The target was a mean nearest-neighbour distance of 1.93 Å, within 0.03 Å. The candidates were 12 crystals that contain tantalum. I calculated one at a time, with PBEsol in VASP.

Here are the candidates with their known mean atomic masses:

| candidate | structure | mean atomic mass (u) |
|---|---|---|
| TaSbO5 | Pmc2_1 | 54.7 |
| Ta3WN4 | Imm2 | 97.8 |
| Ta3NbSe16I2 | F222 | 97.9 |
| Ta3Nb2VN6 | P31m | 72.0 |
| Ta3Nb2Ru5 | P4/mmm | 123.4 |
| La3Y3TaNbS14 | P1 | 63.9 |
| Ta3Si3Ge5C | P3m1 | 83.5 |
| TaNb2N3 | Cm | 68.1 |
| TaAl6W | C2/m | 65.8 |
| Ta2InMo | Heusler | 143.2 |
| TaAg3 | Cu3Au type | 126.1 |
| Ta7Ir | Pm-3 | 182.4 |

The choice follows a trend seen for crystals that contain tantalum: where the mean atomic mass is higher, the mean nearest-neighbour distance is mostly larger too.

I started with TaNb2N3, which gave 2.21 Å.

The result was above the target. So I went to a lower mean atomic mass and chose TaSbO5 (54.7 u). That gave 1.94 Å.

This one fits, so I stopped here.